We search 11 crystals that contain boron for a band gap of 3.2 eV, allowing 0.2 eV. One candidate at a time is calculated with TPSS in Quantum ESPRESSO. The structures used here come from an earlier relaxation with PBE. Known values of the mean atomic mass for the candidates are listed here.

```
candidate     structure  mean atomic mass (u)
ScB5N6             P3m1                    15
RuB4               Pnnm                    29
BP          zinc blende                    21
ZrB2             P6/mmm                    38
BN          zinc blende                    12
B4PN3             P-43m                    15
CrMoB8             C2/m                    23
Ni3B               R-3c                    47
CoPd3B2            Fmm2                    67
Na7LiB4O10           P1                    17
AlB5N6             P3m1                    14
```

Earlier results for crystals that contain boron show that those with a higher mean atomic mass mostly have a smaller band gap. This guides the choice of the next candidate.

The first candidate is Ni3B, with a band gap of 0.0 eV. Below the target: the next choice is ScB5N6, with a lower mean atomic mass of 15 u, giving 1.0 eV. The value falls short of the target. A crystal with a lower mean atomic mass is next, BN with 12 u, and it gives 4.6 eV. This is too high, so the next candidate has a higher mean atomic mass: AlB5N6, at 14 u. It gives 3.3 eV. Its value matches the target of 3.2 eV within the tolerance, so this is the crystal we were looking for.